Identification of a crystal with a prescribed effective electron mass among sheets that contain hafnium

Which of 13 sheets that contain hafnium has an effective electron mass of 0.634 mₑ, within 0.030 mₑ, is examined here with PBEsol in VASP, the effective electron mass being calculated for one candidate at a time. The band gap of each candidate, known from earlier calculations, is listed in the following table.

| candidate | band gap (eV) |
|---|---|
| Zr2HfSnO8 | 2.7 |
| Zr3HfSe6S2 | 0.4 |
| HfBr2 | 0.8 |
| Hf2SnSO5 | 1.3 |
| ZrHfTiSnS8 | 0.7 |
| HfTe2I2 | 1.0 |
| HfO2 | 4.9 |
| HfSn3Se4S4 | 0.3 |
| Hf2SnS6 | 1.0 |
| Hf2SnS3O3 | 1.2 |
| Hf2SnO6 | 3.4 |
| ZrHfBr2N2 | 1.8 |
| Hf2SnS5O | 1.1 |

Earlier results for sheets that contain hafnium show that those with a larger band gap mostly have a larger effective electron mass. This trend was used to guide the choice of candidates.

The first crystal examined is Zr3HfSe6S2, and its effective electron mass is 0.293 mₑ.

The value is too low, and ZrHfBr2N2, having a larger band gap of 1.8 eV, is therefore examined. It gives 0.614 mₑ.

The target of 0.634 mₑ is reached within the tolerance, and the search was completed after two runs with this crystal.